**Identifying a crystal with a set electron affinity among films with (110) faces**

The aim is an electron affinity of 4.55 eV (within 0.20 eV) among 16 films with (110) faces. r2SCAN calculations in the unnamed plane-wave code treat one candidate at a time. Prior to these calculations, the geometries were relaxed using PBE. As a starting point, the table below gives the band gap of each candidate from earlier calculations.

| candidate | crystal structure | film | band gap (eV) |
|---|---|---|---|
| GeO2(110) | rutile | 15.9 Å | 1.723 |
| Si2GeC(110) | Pmc2_1 | 15.1 Å | 0.794 |
| MgZnSe2(110) | P4/mmm | 10.9 Å | 0.205 |
| TaAgS3(110) | Cmcm | 13.2 Å | 0.215 |
| V2Cd2O7(110) | C2/m | 11.1 Å | 3.008 |
| Na5La3Lu2O10(110) | – | 8 Å, Lu at the surface | 2.515 |
| Ba2ZnMoO6(110) | Fm-3m | 8.7 Å | 1.866 |
| K2MgMnF6(110) | C2/m | 12.4 Å | 3.084 |
| TiTaO4(110) | I4_1md | 9.5 Å | 0.286 |
| Cu2P2O7(110) | C2/m | 10.4 Å | 0.687 |
| Na5La3Dy2O10(110) | – | 8 Å, Dy at the surface | 1.360 |
| Sn4PbTe4Se(110) | I4mm | 12.8 Å | 0.668 |
| Pb6Te2SeS3(110) | P2/m | 11.5 Å | 0.739 |
| ReMoTe2S2(110) | Imm2 | 10.2 Å | 0.231 |
| GeSn(110) | zinc blende | 6.6 Å, H-capped | 1.101 |
| NaLaO2(110) | – | 8 Å, La at the surface | 2.185 |

Earlier results for films with (110) faces indicate that those with a larger band gap mostly have a smaller electron affinity, which is used to guide the search. The first candidate, Sn4PbTe4Se(110), gives an electron affinity of 3.63 eV. A smaller band gap is needed, and MgZnSe2(110) (0.205 eV) is calculated next, returning 5.13 eV. Following a straight line through the last two results points to a band gap of roughly 0.384 eV. The nearest candidate, TiTaO4(110) with 0.286 eV, gives 4.31 eV. Next is TaAgS3(110), whose band gap of 0.215 eV is smaller. Its result is 5.57 eV. A larger band gap is needed, and ReMoTe2S2(110) (0.231 eV) is calculated next, returning 4.47 eV. This identifies the crystal sought, which concludes the search.